Let us find, among 12 crystals of three elements, one whose longitudinal speed of sound is 8.32 km/s within 0.20 km/s. We calculate the candidates one by one with r2SCAN in the unnamed code.

Here is the mean nearest-neighbour distance of each candidate, taken from earlier calculations.

```json
[
  {"candidate": "Cu2AgRh (P3m1)", "mean nearest-neighbour distance (Å)": 2.576},
  {"candidate": "KMgBi (P4/nmm)", "mean nearest-neighbour distance (Å)": 3.220},
  {"candidate": "Sc3Ga2N5 (Immm)", "mean nearest-neighbour distance (Å)": 2.153},
  {"candidate": "NaMgSb (P4/nmm)", "mean nearest-neighbour distance (Å)": 2.985},
  {"candidate": "CuAgSn (half-Heusler)", "mean nearest-neighbour distance (Å)": 2.652},
  {"candidate": "Si2N2O (Cmc2_1)", "mean nearest-neighbour distance (Å)": 1.663},
  {"candidate": "ZrNbMo2 (Heusler)", "mean nearest-neighbour distance (Å)": 2.833},
  {"candidate": "BaTiO3 (cubic perovskite)", "mean nearest-neighbour distance (Å)": 2.162},
  {"candidate": "ZrTeO (P2_13)", "mean nearest-neighbour distance (Å)": 2.398},
  {"candidate": "GaIn2N3 (P3m1)", "mean nearest-neighbour distance (Å)": 2.047},
  {"candidate": "NbSiC2 (P3m1)", "mean nearest-neighbour distance (Å)": 1.968},
  {"candidate": "TiWN (Pmn2_1)", "mean nearest-neighbour distance (Å)": 2.067}
]
```

Earlier results for crystals of three elements show that those with a larger mean nearest-neighbour distance mostly have a lower longitudinal speed of sound. We use this to guide the choice.

As a first try we take Cu2AgRh. The calculated longitudinal speed of sound is 4.81 km/s.

This is too low, so a crystal with a smaller mean nearest-neighbour distance is chosen next: Si2N2O, with a mean nearest-neighbour distance of 1.663 Å. It gives 9.84 km/s.

Using a linear estimate through the last two points, we aim for a mean nearest-neighbour distance of about 1.939 Å. That leads us to NbSiC2, with 1.968 Å, and the result is 8.18 km/s.

So this crystal is the one we were looking for.